A crystal with a prescribed ionisation energy from among films with (110) faces that contain sulfur

Among 10 films with (110) faces that contain sulfur, I looked for one with an ionisation energy of 6.968 eV within 0.100 eV, calculating the ionisation energy with HSE06@PBE in GPAW for one candidate at a time. The crystal structures were relaxed beforehand with PBE.

From earlier calculations, I compiled the band gap of all candidates, as listed below.

| candidate | crystal structure | film | band gap (eV) |
|---|---|---|---|
| HfSnS4(110) | Imma | 7.8 Å | 1.705 |
| SiS2(110) | I-42d | 12.0 Å | 3.585 |
| ZnS(110) | zinc blende | 11.6 Å | 3.407 |
| LaSO(110) | Cmce | 8.2 Å | 2.998 |
| Si4SO7(110) | – | 12 Å, S at the surface | 4.348 |
| Pb3SeS2(110) | I4/mmm | 12.2 Å | 1.619 |
| Cd3Se2S(110) | – | 13 Å, S at the surface | 1.774 |
| Pb2TeS(110) | P4/mmm | 9.5 Å | 0.610 |
| Si5S8O2(110) | – | 10 Å, O at the surface | 4.402 |
| Y2Si2SO6(110) | – | 11 Å, S at the surface | 5.421 |

Within films with (110) faces that contain sulfur, earlier calculations show that the ionisation energy mostly rises together with the band gap, such that a larger band gap means a higher ionisation energy. The search followed this trend.

1. I started the search with Cd3Se2S(110), whose ionisation energy came out as 6.305 eV.
2. With the result too low, I selected LaSO(110), which has a larger band gap of 2.998 eV. It yielded 4.366 eV.
3. The calculation for LaSO(110) departs from the rule of thumb, moving away from the target. Other factors besides the band gap evidently play a role. I proceeded with the search. Since the result is below the target, the next candidate was Y2Si2SO6(110), with a larger band gap of 5.421 eV. This gave 7.490 eV.
4. That is too high. Moving to a smaller band gap, I calculated Si5S8O2(110), whose band gap is 4.402 eV, and found 8.402 eV.
5. For Si5S8O2(110) the value moved away from the target rather than toward it. The band gap therefore does not account for everything, but I kept using it as a guide. Since the result is above the target, the next candidate was ZnS(110), with a smaller band gap of 3.407 eV. This gave 6.904 eV.

With this result inside the tolerance, I identified this crystal as the one sought.